Among 9 crystals that contain nitrogen, I looked for one with a maximum zone-centre phonon frequency without LO shift of 689 cm⁻¹ within 9 cm⁻¹, calculating the maximum zone-centre phonon frequency without LO shift with SevenNet-l3i5 in SevenNet for one candidate at a time. Table 1 lists the mean nearest-neighbour distance of each candidate, taken from earlier calculations.

```
candidate,structure,mean nearest-neighbour distance (Å)
Cr3Mo4N7,C2/m,2.03
HfNb2N3,C2/m,2.20
InAlN2,Pmn2_1,1.97
HfTi4CrN6,P3m1,2.12
MgTiN2,P6_3/mmc,2.15
Nb2CrN3,P-6m2,2.13
ScAlGaN3,Imm2,2.08
ZrHf2TaN4,I-4m2,2.24
Zr2HfN3,I4/mmm,2.26
```

For crystals that contain nitrogen, previous results indicate that the maximum zone-centre phonon frequency without LO shift is mostly lower when the mean nearest-neighbour distance is larger. This guided my selection.

The first candidate was Zr2HfN3, for which I obtained a maximum zone-centre phonon frequency without LO shift of 497 cm⁻¹. This is too low, so I turned to a crystal with a smaller mean nearest-neighbour distance: ScAlGaN3, whose mean nearest-neighbour distance is 2.08 Å. It gave 627 cm⁻¹. A linear estimate from the last two results places the target near a mean nearest-neighbour distance of 1.99 Å. The nearest remaining candidate is InAlN2, with 1.97 Å, which gave 692 cm⁻¹. This agrees with 689 cm⁻¹ within the tolerance, so no further candidates needed to be examined.